The volume per atom of AlInSbP (P3m1) should come to 25.115 Å³, within 0.300 Å³. Calculations in VASP with PBEsol show at which share of Al replaced by B this happens. Runs are possible only at 0, 33.3, 66.7 and 100 %.

The first try uses 100 % and yields 21.461 Å³.
The first run uses the setting at one end of the range and gives a value that is too low. Only settings on one side remain, so 66.7 % comes next. It gives 23.197 Å³.
The linear estimate from the last two runs is about 30 %. We run at 33.3 %, the closest available setting, and get 25.127 Å³.
That is within the tolerance. The search ends after three runs.